## Finding the biaxial strain in the (001) plane that gives Ga2O3 (C2/m) a target minimum direct gap

At which biaxial strain in the (001) plane does the minimum direct gap of Ga2O3 (C2/m) come to 2.421 eV, within 0.010 eV? Calculations with PBEsol in VASP answer the question. A run is possible at -2.4, -1.6, -0.8 and 0 %, and at no setting in between or beyond.

A first run at 0 % returns 2.232 eV.
A value that is too low at the outermost setting leaves only one direction open. The search therefore tries -0.8 % next and obtains 2.336 eV.
The last two runs, joined by a straight line, point to about -1.45 %. The closest available setting, -1.6 %, gives 2.426 eV.
The target, 2.421 eV, is reached within the tolerance, and the search stops.